We look for a minimum direct gap of 2.579 eV, within 0.100 eV, among 15 crystals that contain aluminium. One crystal is calculated at a time. The method is PBE+D3, and the program is GPAW. Before these calculations, all structures had been relaxed with PBE. The mean atomic masses of all candidates are known in advance. They are shown below.

```
candidate,mean atomic mass (u)
AlGaO3 (R-3),28.94
AlGa3As2P2 (Pm),55.99
Al3Ga2As2P3 (Cm),46.32
AlGaSe3 (C2/m),66.72
AlInCu2S4 (I-4),49.64
Al2InP2N (I-4m2),40.79
AlGa2InO6 (R3),37.72
Ga3AlN4 (Pm),36.52
Al2BAsN4 (Pm),24.47
Al3BAs4 (Pm),48.93
AlGa5As6 (P3m1),68.76
Al5AgSe8 (F-43m),62.47
AlInAs2 (P-4m2),72.91
GaAlAs2 (P-4m2),61.64
MgZnAl4O8 (F-43m),23.26
```

Among crystals that contain aluminium, a higher mean atomic mass usually goes with a smaller minimum direct gap. The search uses this to pick the next candidate. The search starts with AlGaSe3. The result is 0.161 eV. The last result is too low. A lower mean atomic mass should help, so AlGa2InO6 (37.72 u) is calculated. It gives 2.568 eV. This crystal is the one that was searched for.